# Reaching a set mean nearest-neighbour distance in CuAgGeS3 (Cm) by varying the biaxial strain in the (001) plane

Which biaxial strain in the (001) plane puts the mean nearest-neighbour distance of CuAgGeS3 (Cm) at 2.2966 Å, within 0.0005 Å? Calculations with SevenNet-l3i5 in SevenNet settle it. Runs are only available at -2.25, -1.5, -0.75 and 0 %.

A first run at −2.25 % gives 2.2940 Å. Since stretching a crystal usually moves its atoms apart and the value so far is too low, −1.5 % is the next setting to try. It gives 2.2968 Å. That is within the tolerance, so the search stops here. Interpolated, the exact value 2.2966 Å falls at about −1.554 %.